Task: find, among 10 crystals of space group P4/mmm that contain sulfur, a crystal whose density is 5.86 g/cm³ (tolerance 0.20 g/cm³). Method: SCAN, program: VASP, one candidate per run. For each candidate, the mean atomic mass is already available:

| candidate | mean atomic mass (u) |
|---|---|
| NbSF2 | 40.74 |
| Pb2TeS | 143.51 |
| Hg2TeS | 140.21 |
| Al2TeS | 53.41 |
| Ca2TeS | 59.95 |
| Ga2TeS | 74.78 |
| SiH2S | 15.54 |
| LaYS2 | 72.98 |
| KCu4S3 | 48.68 |
| Sn2TeS | 99.27 |

The choice is guided by earlier results for crystals of space group P4/mmm that contain sulfur: in these, a higher mean atomic mass mostly comes with a higher density.

The first candidate is KCu4S3. Its density comes out at 4.73 g/cm³. Too low. Next is a crystal with a higher mean atomic mass, namely LaYS2 (72.98 u), which gives 5.20 g/cm³. Linear estimate: mean atomic mass about 107.10 u. Nearest remaining candidate: Sn2TeS, 99.27 u. Result: 5.80 g/cm³. This is the crystal that was looked for. The search took three runs.